Using r2SCAN+D3(BJ) in GPAW, we look for the pressure that brings the minimum direct gap of Zn2CdHgS4 (P3m1) to 1.292 eV, with a tolerance of 0.009 eV. All calculations start from crystal structures relaxed with PBE. The available settings are limited to 0, 2, 4, 6 and 8 GPa.

The first run, at 0 GPa, gives 1.099 eV.

The first run already used a setting at one end of the range, and its result came out too low. That leaves only the settings on one side, so the next run uses 2 GPa, which gives 1.162 eV.

A linear estimate from the last two runs points to about 6.1 GPa. The nearest setting we can use is 6 GPa, and it gives 1.254 eV.

A straight line through the last two runs reaches the target at about 7.7 GPa. The nearest setting available is 8 GPa, which gives 1.287 eV.

The result falls within the tolerance, so the search is finished after four runs.